Among 12 crystals that contain tungsten, one with a formation energy of -1.5216 eV/atom, within 0.0300 eV/atom, is sought. The formation energy is calculated for one candidate after another with LDA in VASP 6.6.1.

For every candidate, the mean atomic mass is already available, as listed below.

```json
[
  {"candidate": "K2WCl6", "structure": "Fm-3m", "mean atomic mass (u)": 52.75},
  {"candidate": "Ta2W3C2N3", "structure": "Pm", "mean atomic mass (u)": 97.95},
  {"candidate": "NbWMo", "structure": "Fmm2", "mean atomic mass (u)": 124.23},
  {"candidate": "WMoSi4", "structure": "Cmmm", "mean atomic mass (u)": 65.36},
  {"candidate": "WTeSe", "structure": "R3m", "mean atomic mass (u)": 130.14},
  {"candidate": "AlIrWMo", "structure": "Pmmm", "mean atomic mass (u)": 124.75},
  {"candidate": "HfTiW2Si4", "structure": "Pmm2", "mean atomic mass (u)": 88.30},
  {"candidate": "WMoSi2Ge2", "structure": "Amm2", "mean atomic mass (u)": 80.20},
  {"candidate": "RuWN2", "structure": "Pmm2", "mean atomic mass (u)": 78.23},
  {"candidate": "Ta2W2Mo2As5P", "structure": "Cm", "mean atomic mass (u)": 110.59},
  {"candidate": "TaNb2W5", "structure": "I4/mmm", "mean atomic mass (u)": 160.75},
  {"candidate": "WTeS", "structure": "P6_3mc", "mean atomic mass (u)": 114.50}
]
```

The choice is guided by earlier results for crystals that contain tungsten, in which those with a higher mean atomic mass mostly have a higher formation energy.

HfTiW2Si4 is calculated first and yields -0.3164 eV/atom. The value lies above the target. The next candidate, K2WCl6, has a lower mean atomic mass (52.75 u) and yields -1.5318 eV/atom. The target is met by this crystal, so no further candidates are examined.